A target ionisation energy among films that contain silicon

Among 11 films that contain silicon, which reaches an ionisation energy of 4.74 eV to within 0.10 eV? Calculations with the unnamed plane-wave code at the r2SCAN+rVV10 level, one crystal at a time, decide it. Below are the band gaps of the candidates, as found in earlier calculations.

```
candidate          crystal structure              film  band gap (eV)
SiGeO4(110)                   I4_1md             8.6 Å          3.847
Sr3SiO(100)                     Pnma            10.6 Å          0.204
SiGe2Pb3C6(10-10)               P31m             5.2 Å          0.202
SiC2(11-20)                     P3m1             5.9 Å          0.553
Si5Ge(11-20)                    P3m1   5.9 Å, H-capped          1.698
Si2Ge(11-20)                    P3m1   3.9 Å, H-capped          2.384
ZrSiO4(001)                   I4_1/a            10.5 Å          4.558
Si3Ge(11-20)                     R3m  11.6 Å, H-capped          1.117
Cs2SiF6(110)                   Fm-3m             9.4 Å          7.405
Si2N2O(010)                   Cmc2_1            11.0 Å          3.665
WSiC2(11-20)                    P3m1             7.7 Å          0.177
```

Earlier results for films that contain silicon show that those with a larger band gap mostly have a higher ionisation energy, which guides the choice.

Starting with Si2N2O(010), the ionisation energy comes out as 6.80 eV. Too high. Next is Si3Ge(11-20), with the smaller band gap of 1.117 eV, giving 4.69 eV. This lies close enough to the target of 4.74 eV, which makes this crystal the answer.